Which of 15 crystals that contain oxygen comes to an electronic permittivity of 3.62, within 0.20, is found by calculating the candidates one after another with PBEsol in VASP 6.6.1. The starting point is the band gap of each candidate, which earlier calculations have already supplied:

| candidate | structure | band gap (eV) |
|---|---|---|
| Sc2BiBrO4 | P4/mmm | 2.2 |
| BaSrCaWO6 | I-4 | 3.0 |
| K4SnO4 | P-43m | 2.6 |
| Sr2ZrHfO6 | Fm-3m | 3.5 |
| LaAlO3 | P2_1/m | 4.3 |
| Zr2SiGeO8 | Cmm2 | 2.5 |
| MgZnMo2O8 | P2 | 2.4 |
| HfSi2SnO8 | Immm | 2.5 |
| LaLuMgO4 | I4mm | 2.8 |
| NaLi2Rh3O6 | C2/m | 1.3 |
| Ge3SnO8 | C222 | 1.7 |
| MgMoPb2O6 | I4/m | 1.4 |
| TiO2 | P6_422 | 3.4 |
| KZn2BO3F2 | R32 | 3.4 |
| B3AsO6 | C2 | 4.6 |

Among crystals that contain oxygen, a larger band gap has mostly gone together with a lower electronic permittivity in earlier results, and the search makes use of this.

For Sr2ZrHfO6, tried first, the electronic permittivity is 4.54. This is too high, so the next candidate should have a larger band gap: LaAlO3, with 4.3 eV. It gives 3.74. The value now falls within the accepted range around the target, so this is the crystal the search was after.